Among 14 crystals with the cubic perovskite structure, one with a transverse speed of sound of 4.15 km/s is wanted, to within 0.10 km/s. The transverse speed of sound is obtained for each candidate in turn with LAK, using VASP 6.6.1. For each candidate, the volume per atom is already known from previous calculations and is tabulated below.

```
candidate  volume per atom (Å³)
HfPbO3                   14.258
SnPbO3                   13.766
BaSnO3                   14.464
ZrGeO3                   14.301
SrHfSe3                  28.676
SrTiO3                   12.258
LiSrH3                   11.125
SrHfO3                   14.065
KHgCl3                   30.269
SrHfS3                   24.764
KPbCl3                   36.947
PbZrO3                   14.743
SrZrO3                   14.559
TiGeO3                   11.870
```

The choice is guided by earlier results for crystals with the cubic perovskite structure: within that group, those with a larger volume per atom mostly show a lower transverse speed of sound. The first candidate is KHgCl3, with a transverse speed of sound of 1.57 km/s. Since the result falls short of the target, LiSrH3 is chosen next for its smaller volume per atom of 11.125 Å³. Its value is 4.09 km/s. The search therefore ends here, after two runs, with this crystal as the answer.